Among 12 crystals that contain nitrogen, we search for one whose minimum direct gap is 2.4 eV within 0.1 eV. The candidates are calculated one by one with WC, using Quantum ESPRESSO. All structures used here were first relaxed with PBE.

We start from the known mean atomic mass of each candidate, listed here.

```
candidate,mean atomic mass (u)
AlInBN3 (P3m1),32
Si5GeN8 (R-3m),23
AlGa5N6 (P31m),38
YInN2 (P4/nmm),58
Si3N4 (Fd-3m),20
NaNO2 (Imm2),17
Y2AlGaN4 (P3m1),41
Zn2SiGeN4 (P2_1),36
B2PN (P3m1),17
ScInN2 (P4/nmm),47
ScAlN2 (P3m1),25
Ga2InBN4 (Pm),40
```

In crystals that contain nitrogen, as earlier results show, the minimum direct gap mostly decreases as the mean atomic mass becomes higher. This served as our guide in the search.

First we calculate ScAlN2 and obtain 3.1 eV. Since the value is too high, the next choice is Zn2SiGeN4, with a higher mean atomic mass of 36 u. Its result is 2.4 eV. This crystal therefore meets the requirement, which completes the search after two runs.